The question here is which of 13 crystals that contain indium reaches a formation energy of −0.559 eV/atom, give or take 0.010 eV/atom. We calculated the formation energy one candidate at a time, using r2SCAN+D3(BJ) in GPAW 26.7.0.

We already have the mean atomic mass for all candidates. It is given in the following table.

| candidate | structure | mean atomic mass (u) |
|---|---|---|
| Ga5InSe9 | P31m | 78 |
| GaIn3TeSe3 | Pm | 97 |
| In4Se3S | Cm | 91 |
| In4Se3S | P-3m1 | 91 |
| Ga3InTe2SeS | Cm | 86 |
| InTe | P-6m2 | 121 |
| InCuI4 | C2/m | 114 |
| AlIn7Te8 | Cm | 116 |
| InSbTe2S | R3m | 105 |
| Ga3In5Te8 | P3m1 | 113 |
| GaInTeSe | P6_3mc | 98 |
| Ga3In3Te2Se4 | Cm | 94 |
| GaIn3S4 | P3m1 | 68 |

Among crystals that contain indium, earlier results show that a higher formation energy is mostly found where the mean atomic mass is higher. This guided our choice. First we calculated AlIn7Te8: −0.448 eV/atom. The value is above the target, so we picked InSbTe2S, which has a lower mean atomic mass (105 u). Its result is −0.343 eV/atom. For InSbTe2S, the result moved away from the target, against the rule of thumb, so the mean atomic mass is not all that counts. We carried on with the search. Since the result is too high, the search moves to a lower mean atomic mass. The candidate Ga3InTe2SeS, whose mean atomic mass is 86 u, gives −0.506 eV/atom. From a straight line through the last two results, the target lies at a mean atomic mass of about 80 u. The nearest candidate left is Ga5InSe9, with 78 u, giving −0.555 eV/atom. Since this is within the tolerance of the target, we can stop here.